Density of FeB2 (P6/mmm) as a function of strain along [0001] under uniaxial stress

The aim is to set the strain along [0001] under uniaxial stress so that FeB2 (P6/mmm) reaches a density of 5.89 g/cm³, to within 0.01 g/cm³. Calculations with CHGNet 0.3.0 in the chgnet package are used for this. Calculations can be run at -2.4, -1.2, 0, +1.2 and +2.4 %, and at no other setting.

We start at +2.4 %. The result is 5.83 g/cm³.

So far the value is too low. Since stretching a crystal usually lowers its density, the search moves to 0 %. The result is 5.88 g/cm³. This is within the tolerance, so the search ends.